Goal: among 9 films with (11-20) faces, find one with a surface energy of 3.10 J/m² within 0.10 J/m². Each candidate is calculated in turn with r2SCAN using the unnamed code. Known values of the mean nearest-neighbour distance, from earlier calculations, for each candidate:

```
candidate          crystal structure   film  mean nearest-neighbour distance (Å)
Li5NCl2(11-20)                  R-3m  5.4 Å                                2.098
ScCu2N2Cl(11-20)               P-6m2  9.5 Å                                2.029
K2ZnCdBi2(11-20)               P-6m2  7.2 Å                                2.967
GaAlN2(11-20)                    R3m  7.8 Å                                1.854
Nb2SbC(11-20)               P6_3/mmc  8.3 Å                                2.322
AlGaBi2(11-20)                  P3m1  4.5 Å                                2.708
Ta6C2N(11-20)                   P312  8.1 Å                                2.099
Zn2Cd2HgS5(11-20)                R3m  4.0 Å                                2.348
WMo2C3(11-20)                  P-6m2  4.3 Å                                2.070
```

Guiding the choice is a trend from earlier results for films with (11-20) faces: those with a larger mean nearest-neighbour distance mostly have a lower surface energy.

Starting with WMo2C3(11-20) gives 3.75 J/m².

Above target, so the search moves to a larger mean nearest-neighbour distance: Nb2SbC(11-20) at 2.322 Å gives 1.90 J/m².

Linear estimate: a mean nearest-neighbour distance near 2.159 Å. The closest remaining candidate is Ta6C2N(11-20) at 2.099 Å, which yields 3.69 J/m².

No untried candidate has a mean nearest-neighbour distance between 2.099 Å and 2.322 Å, which is where the results so far and the search rule place the wanted crystal. The search therefore stops here. Of all results, the one for Ta6C2N(11-20) came closest, with 3.69 J/m².